Calculations with HSE06@PBE in GPAW, done one candidate at a time, are used to find which of 9 crystals that contain zinc has a band gap of 4.02 eV within 0.08 eV. The geometries used here come from an earlier relaxation with PBE. Below, the candidates appear with their mean atomic mass, which is known in advance.

<table>
<tr><th>candidate</th><th>mean atomic mass (u)</th></tr>
<tr><td>MgZnSnO4 (Imma)</td><td>38.9</td></tr>
<tr><td>Mg3ZnO4 (P-6m2)</td><td>25.3</td></tr>
<tr><td>Zn2CdSnO4 (Pm)</td><td>53.2</td></tr>
<tr><td>ZnBe3TeSe2S (Cm)</td><td>51.3</td></tr>
<tr><td>MgZnSiSnO6 (R3)</td><td>33.2</td></tr>
<tr><td>ZnSiO3 (C2/m)</td><td>28.3</td></tr>
<tr><td>Zn3Se2S (Imm2)</td><td>64.4</td></tr>
<tr><td>ZnCdPt2F12 (P-1)</td><td>49.7</td></tr>
<tr><td>Mg3ZnO4 (I4/mmm)</td><td>25.3</td></tr>
</table>

Earlier results for crystals that contain zinc show that those with a higher mean atomic mass mostly have a smaller band gap. This guides the choice among the candidates.

The first candidate is MgZnSnO4, with a band gap of 2.62 eV. Since the result falls short of the target, Mg3ZnO4 (P-6m2) follows, its mean atomic mass being lower at 25.3 u. The result is 4.01 eV. Here the crystal that was looked for is found, and no further candidates are needed.